The question is at which pressure the density of AlInAsP (Pmm2) reaches 4.371 g/cm³, within 0.004 g/cm³. I answer it with SCAN calculations in GPAW 26.7.0. Keep in mind that the setup allows 0, 0.5, 1 and 1.5 GPa and nothing else.

The first result, at 0 GPa, is 4.287 g/cm³. The value so far is too low. Since pressure raises the density, I move to 0.5 GPa, which gives 4.315 g/cm³. From the last two runs, a linear estimate gives about 1.50 GPa. The nearest available setting is 1.5 GPa, and there I get 4.371 g/cm³. This meets the target 4.371 g/cm³ within the tolerance, so no further runs are needed.